Searching among crystals that contain hydrogen for a given band gap

Which of 14 crystals that contain hydrogen has a band gap of 3.24 eV, give or take 0.20 eV? To answer this, we calculate the band gap of one candidate after another, using r2SCAN in VASP 6.6.1. Before starting, we gather the mean nearest-neighbour distance of each candidate from earlier calculations in the following table.

| candidate | structure | mean nearest-neighbour distance (Å) |
|---|---|---|
| NaHO | R3m | 1.37 |
| CaHClO | P6_3mc | 1.74 |
| TiH2 | fluorite | 1.91 |
| LiHS | Pmc2_1 | 1.72 |
| CsMgBiH6 | P3m1 | 1.94 |
| Ca2OsH6 | Fm-3m | 1.90 |
| Mg2CdH6 | Fm-3m | 2.05 |
| Ca4H7F | P-43m | 2.35 |
| CsKPbH6O6 | R3 | 1.31 |
| KYMgH6 | P3m1 | 2.02 |
| KNaH4N2 | Pm | 1.40 |
| AlH3 | Fd-3m | 1.71 |
| SrAlSiH | P3m1 | 2.11 |
| LaH2 | fluorite | 2.45 |

For crystals that contain hydrogen, earlier results suggest that a larger mean nearest-neighbour distance mostly goes with a smaller band gap. This trend helps us decide which candidate to try next.

1. Our first choice is AlH3. Its band gap is 3.87 eV.
2. The result lies above the target. Following the rule of thumb, we pick a crystal whose mean nearest-neighbour distance is larger, namely Ca2OsH6 (1.90 Å), and obtain 3.06 eV.

That makes this crystal the one sought, and no further candidates need to be checked.